Which share of Sn replaced by Hf brings the formation energy of Sn4Se3S5 (Cm) to -1.133 eV/atom, within 0.050 eV/atom? Calculations with PBE+D3(BJ), done in GPAW, settle this. The choice of setting is limited to 0, 25, 50, 75 and 100 %.

First run at 25 %. Result: -0.717 eV/atom. The value so far is too high. A second run follows at 75 %, to see which way to go. Result: -1.242 eV/atom.

Since the target lies between the results at 25 % and 75 %, the next run is at 50 %. It gives -0.977 eV/atom. The target -1.133 eV/atom falls between two neighbouring settings, 50 % and 75 %. Neither result is within the tolerance. The search stops here. The nearest result comes from 75 % and is -1.242 eV/atom. Interpolating linearly, the target would be reached at about 65 %.